### Selecting from crystals of three elements a crystal of given minimum direct gap

The task is to find one of 14 crystals of three elements whose minimum direct gap is 4.8 eV, within 0.1 eV. The minimum direct gap is obtained from calculations with PW91 in Quantum ESPRESSO, made for a single candidate at a time.

For each of the candidates, the mean nearest-neighbour distance has been determined in previous calculations. The values are as follows.

```
candidate                  mean nearest-neighbour distance (Å)
TaAgO3 (cubic perovskite)                                 2.16
Mg2TeS (P3m1)                                             2.55
KTaO3 (cubic perovskite)                                  2.17
Cd2TeSe (P-4m2)                                           2.74
BaSnO3 (cubic perovskite)                                 2.26
SrTiO3 (cubic perovskite)                                 2.13
LuNbO4 (P-4m2)                                            2.06
YAlN2 (P4/mmm)                                            2.30
Pb2SeS (Pmm2)                                             2.97
Mg2SiO4 (spinel)                                          1.80
PbTiO3 (P4mm)                                             1.99
Cd2SeS (P3m1)                                             2.60
CaTiO3 (cubic perovskite)                                 2.10
InAlN2 (P3m1)                                             1.97
```

Earlier results for crystals of three elements show that those with a larger mean nearest-neighbour distance mostly have a smaller minimum direct gap. This guides the choice among the candidates.

The search starts with BaSnO3, and the result is 0.9 eV. Being too low, this points towards a smaller mean nearest-neighbour distance. The candidate Mg2SiO4, with a mean nearest-neighbour distance of 1.80 Å, gives 4.8 eV. At 4.8 eV, the result for Mg2SiO4 falls within the tolerance, and no further candidates need to be calculated.